The aim was to find which of 12 films with (11-20) faces has an ionisation energy of 4.139 eV to within 0.100 eV. Candidates were calculated one after another with SIESTA at the BLYP level. The structures used here were obtained from a preceding relaxation with PBEsol. Below, the band gap known from earlier calculations is tabulated for each of the candidates.

```json
[
  {"candidate": "LuYO3(11-20)", "crystal structure": "P3m1", "film": "3.6 Å", "band gap (eV)": 3.062},
  {"candidate": "Ga3SbAsP(11-20)", "crystal structure": "P3m1", "film": "6.1 Å", "band gap (eV)": 0.319},
  {"candidate": "Al4C3(11-20)", "crystal structure": "R-3m", "film": "5.0 Å", "band gap (eV)": 0.315},
  {"candidate": "Y3Al3S2O7(11-20)", "crystal structure": "–", "film": "8 Å, S at the surface", "band gap (eV)": 3.104},
  {"candidate": "YAlO3(11-20)", "crystal structure": "–", "film": "8 Å, O at the surface", "band gap (eV)": 4.168},
  {"candidate": "ScAlN2(11-20)", "crystal structure": "R-3m", "film": "4.5 Å", "band gap (eV)": 0.194},
  {"candidate": "Y3Al3Se2O7(11-20)", "crystal structure": "–", "film": "8 Å, Se at the surface", "band gap (eV)": 2.647},
  {"candidate": "ZnTe(11-20)", "crystal structure": "wurtzite", "film": "6.4 Å", "band gap (eV)": 2.393},
  {"candidate": "SnGeSiC(11-20)", "crystal structure": "R3m", "film": "7.5 Å", "band gap (eV)": 0.186},
  {"candidate": "MgCdSeS(11-20)", "crystal structure": "P3m1", "film": "6.3 Å", "band gap (eV)": 2.621},
  {"candidate": "Li2NbBiO6(11-20)", "crystal structure": "R-3", "film": "7.8 Å", "band gap (eV)": 0.994},
  {"candidate": "GaAlAs2(11-20)", "crystal structure": "R3m", "film": "8.0 Å", "band gap (eV)": 1.242}
]
```

Candidates were selected with the help of earlier results for films with (11-20) faces, which show that a larger band gap mostly coincides with a higher ionisation energy. The first candidate was YAlO3(11-20), for which an ionisation energy of 6.181 eV was obtained. Since the value exceeded the target, GaAlAs2(11-20), with a smaller band gap of 1.242 eV, was calculated next, yielding 4.868 eV. This result is too high, so a crystal with a smaller band gap was chosen next: Ga3SbAsP(11-20), whose band gap is 0.319 eV. It gave 4.573 eV. As the value was too high, SnGeSiC(11-20) was taken next because of its smaller band gap of 0.186 eV. A value of 4.121 eV was obtained. Since this result lies within the tolerance, the search was concluded with this crystal.